The task is to find, among 11 crystals that contain selenium, one whose longitudinal speed of sound equals 4.0 km/s to within 0.1 km/s. Candidates are calculated one after another with Stillinger-Weber, using LAMMPS.

As a guide, the following table gives the mean atomic mass of each crystal, already known.

| candidate | structure | mean atomic mass (u) |
|---|---|---|
| ZnSe | P6_3mc | 72.18 |
| Zn2Cd3Se2S3 | R3m | 72.21 |
| ZnCdSe2 | P3m1 | 83.93 |
| Zn4CdTe4Se | R3m | 96.33 |
| ZnCd3TeSe3 | Amm2 | 95.89 |
| Zn2Cd2Te2SeS | Amm2 | 90.23 |
| Zn2CdSe3 | P3m1 | 80.01 |
| Hg4Te3Se | Pmm2 | 158.02 |
| Cd3TeSeS | Imm2 | 95.98 |
| Zn4HgSe2S3 | Cm | 71.62 |
| Cd3SeS2 | I-4m2 | 80.05 |

Among crystals that contain selenium, previous calculations indicate that a higher mean atomic mass usually goes with a lower longitudinal speed of sound. This trend informs which candidate to examine next. For Zn2Cd3Se2S3, the first crystal examined, the result is 4.9 km/s. With the value above the target, Zn4CdTe4Se is chosen for its higher mean atomic mass of 96.33 u. Its result is 3.8 km/s. The target should lie near a mean atomic mass of 91.94 u, by a straight line through the last two results. Zn2Cd2Te2SeS has 90.23 u, the nearest value left. The calculation gives 4.2 km/s. A linear estimate from the last two results gives a mean atomic mass of about 93.28 u. ZnCd3TeSe3 is nearest among those left. Its mean atomic mass is 95.89 u, and it gives 4.0 km/s. With this value close to 4.0 km/s, the search has found its crystal after four runs.